To find which of 10 crystals of space group Pm that contain nitrogen has a minimum direct gap of 2.29 eV within 0.10 eV, I calculated the candidates one by one using VASP at the PBE level.

Earlier calculations give the volume per atom for every candidate, as shown below.

| candidate | volume per atom (Å³) |
|---|---|
| HfSi5N8 | 11.625 |
| Al3Ga3In2N8 | 12.348 |
| YGa3N4 | 13.307 |
| YAl3N4 | 12.358 |
| Y3Sc4InN8 | 12.966 |
| MgScGaSnN4 | 13.765 |
| AlGaB2N4 | 8.562 |
| Y3Sc4GaN8 | 12.660 |
| Sc4Ga3BN8 | 12.370 |
| Sc3Al3In2N8 | 13.283 |

The choice was guided by earlier results for crystals of space group Pm that contain nitrogen, in which a larger volume per atom mostly came with a smaller minimum direct gap. I began with YAl3N4, which gave 2.94 eV. With the result too high, a larger volume per atom was called for, and Sc3Al3In2N8 (13.283 Å³) came next, giving 1.72 eV. From the last two results, a linear estimate pointed to a volume per atom of about 12.851 Å³. Among the remaining candidates, Y3Sc4InN8 was closest, with 12.966 Å³, and its result was 0.50 eV. Contrary to the rule, Y3Sc4InN8 took the value further from the target, which shows that the volume per atom alone does not decide. As the result was below the target, the next candidate needed a smaller volume per atom. Sc4Ga3BN8, with 12.370 Å³, gave 2.30 eV. That places the crystal within the tolerance, and the search among the candidates ended there.